At which biaxial strain in the (001) plane does the minimum direct gap of GaSb (zinc blende) come to 0.16 eV, within 0.02 eV? I settle this with r2SCAN+D4 calculations in VASP 6.6.1. The protocol allows runs at -2, -1, 0, +1 and +2 % and at no other settings.

My first calculation is at −2 %, with a result of 0.57 eV. I began at the extreme setting of the range. That result was above the target, which leaves only the settings on one side. With 0 % I get 0.49 eV. The last change was correct in direction but insufficient. The run at +2 % gives 0.17 eV. That meets the target of 0.16 eV within the tolerance, and the search ends after three runs.

All runs described so far are summarized below in the order in which I carried them out.

\begin{tabular}{lr}
\hline
strain (\%) & minimum direct gap (eV) \\
\hline
-2 & 0.57 \\
0 & 0.49 \\
2 & 0.17 \\
\hline
\end{tabular}